This section asks what pressure brings the Drude plasma energy of La (hcp) to 6.453 eV. A tolerance of 0.080 eV applies, and the calculations use r2SCAN in VASP. The accessible settings are limited to 0, 2, 4 and 8 GPa.

A first run at 0 GPa gives 4.864 eV.

The opening run, at an outermost setting, returned a value below the target. All remaining candidates lie on one side of it. The search continues with 2 GPa, which gives 5.122 eV.

The direction was correct, but the step was too short. The search continues at 8 GPa, which yields 6.508 eV.

This meets the target of 6.453 eV within the tolerance. Three runs were needed in total.

The following table summarizes every run in chronological order.

```
pressure (GPa),Drude plasma energy (eV)
0,4.864
2,5.122
8,6.508
```